The strain along [110] under uniaxial stress at which the band gap of SiO2 (rutile) attains 5.007 eV, within 0.010 eV, was located by means of revPBE calculations in FLEUR. The crystal structures used in these calculations had previously been relaxed with PBE. Runs are available at -1.2, 0, +1.2 and +2.4 % and at no other settings.

The first calculation, at 0 %, gave 5.102 eV. The result lies above the target. To establish the trend, a second point was calculated at -1.2 %, giving 5.200 eV.

A straight line through the last two points reaches the target at about +1.2 %. The nearest available setting is +1.2 %, which gave 5.001 eV. The result is within the tolerance, and no further runs were needed. In total the search took three runs.